Search for a target effective electron mass among crystals of three elements

The target was an effective electron mass of 0.20 mₑ, within 0.02 mₑ, and the candidates were 14 crystals of three elements. I calculated them one at a time with PBE+D3(BJ) in VASP 6.6.1. I used structures that had been relaxed beforehand with PBEsol.

The table below lists the minimum direct gap of each candidate, taken from earlier calculations.

```
candidate	minimum direct gap (eV)
Na5BrCl4 (I4/mmm)	4.79
AlIn4N5 (C2/m)	0.95
CaLi4N2 (I4_1/amd)	1.61
Ca5CdO6 (Cm)	2.51
Zn5Se4S (R3m)	1.41
Si3GeO8 (P3)	4.77
SiGe5N8 (I-4)	2.19
CdSn5O6 (Cm)	0.93
AlGa2As3 (P-4m2)	0.82
Si2GeO6 (C222)	4.69
SiGe3O8 (R-3)	1.66
ZnIn2Te4 (I-4)	0.94
Cu2ICl (P3m1)	0.57
Na3Cu5O4 (Cm)	0.91
```

In earlier results for crystals of three elements, the effective electron mass was mostly larger when the minimum direct gap was larger, which I used to pick the next candidate.

I started with CdSn5O6, which gave 0.27 mₑ. The result was above the target, so the next candidate needed a smaller minimum direct gap. I chose Cu2ICl (0.57 eV), which gave 0.21 mₑ. Since that was close enough to 0.20 mₑ, this crystal was the one sought.